Among 10 crystals that contain magnesium, which one has a maximum zone-centre phonon frequency without LO shift of 288.6 cm⁻¹ to within 20.0 cm⁻¹? I find out by calculating candidates one by one with PET-MAD-S 1.6, in UPET 0.3.1. For each candidate, the table gives its volume per atom from earlier calculations.

```
candidate           volume per atom (Å³)
MgCdHgTe3 (P3m1)                    34.8
Mg3Zn3Se2S4 (P3m1)                  22.2
MgReN2 (P6_3/mmc)                    9.5
Mg2TaN3 (C2/m)                      10.4
Li6MgI8 (Fm-3m)                     28.7
Mg2AuSn (F-43m)                     20.6
Li2MgSn (P6_3/mmc)                  21.6
Mg3Te2Se (C2/m)                     24.3
MgGe2SnN4 (Cm)                      13.3
MgZn5Te5S (P3m1)                    27.8
```

Among crystals that contain magnesium, a larger volume per atom has mostly gone with a lower maximum zone-centre phonon frequency without LO shift in earlier results. I let this guide which candidate to try.

For MgGe2SnN4, the first candidate, the result is 856.1 cm⁻¹.

Since the result lies above the target, I choose a candidate with a larger volume per atom. It is MgCdHgTe3 (34.8 Å³), and the result is 262.5 cm⁻¹.

Too low. I therefore pick MgZn5Te5S, whose volume per atom is smaller at 27.8 Å³, and obtain 316.4 cm⁻¹.

From the last two results, a straight line points to a volume per atom of about 31.4 Å³. I take Li6MgI8, whose volume per atom of 28.7 Å³ is the closest remaining, and get 295.9 cm⁻¹.

This crystal fits 288.6 cm⁻¹, and it ends the search after four runs.